## Matching a required electron affinity within a set of films with (11-20) faces

The search is for a crystal among 12 films with (11-20) faces whose electron affinity is 3.20 eV within 0.04 eV. Calculations with r2SCAN in GPAW are done for one candidate at a time. The structures used were not relaxed with the present method but had been relaxed earlier with PBE. Values of band gap known from earlier calculations are listed below for each candidate:

```
candidate         crystal structure                     film  band gap (eV)
Ge2SnTe3(11-20)                   –  13 Å, Sn at the surface           0.32
GaAlAs2(11-20)                  R3m                   10.2 Å           1.14
Al2BiAs(11-20)                  R3m                    8.6 Å           0.99
RbKH2(11-20)                   R-3m                    8.3 Å           2.95
Li2Zn2AsP(11-20)                R3m                    6.2 Å           1.02
ZnBeTeS(11-20)                  R3m                    7.8 Å           2.36
AlInAsP(11-20)                  R3m                   12.4 Å           1.36
InBP2(11-20)                      –    7 Å, P at the surface           0.80
InBBiAs(11-20)                  R3m                    4.1 Å           0.96
GaAs(11-20)                wurtzite                   10.1 Å           1.49
LiGaAsI(11-20)                  R3m                   10.4 Å           1.32
AlGaAsN(11-20)                 P3m1                    7.2 Å           0.75
```

Previous results on films with (11-20) faces were used as a guide. For these, a larger band gap has mostly been accompanied by a smaller electron affinity. A first calculation for AlInAsP(11-20) yields 4.00 eV. Too high a value is obtained, so the search moves to a larger band gap. GaAs(11-20), at 1.49 eV, gives 3.90 eV. As the result is above the target, ZnBeTeS(11-20) was chosen next for its larger band gap (2.36 eV). This gives 3.22 eV. The result lies within tolerance, so this is the crystal being searched for.